Finding the pressure that gives CS2 (rutile) a wanted minimum direct gap

The task: find the pressure at which CS2 (rutile) has a minimum direct gap of 3.45 eV, to within 0.05 eV. Each run is an HSE06+D3 calculation in VASP. Keep in mind that runs can be done at 0, 1.5, 3 and 4.5 GPa and nowhere in between.

Start with 0 GPa: the result is 4.07 eV.
The first result, taken at an end of the range, was too high. That leaves settings on one side only, so we go on with 3 GPa, which yields 3.36 eV.
The runs at 0 GPa and 3 GPa lie on either side of the target, so we go to 1.5 GPa between them and get 3.60 eV.
Neither 1.5 GPa nor 3 GPa lands within the tolerance, although their results lie on either side of 3.45 eV. Of the two, 3 GPa comes closest, with 3.36 eV. Linear interpolation suggests the target would be met at about 2.4 GPa.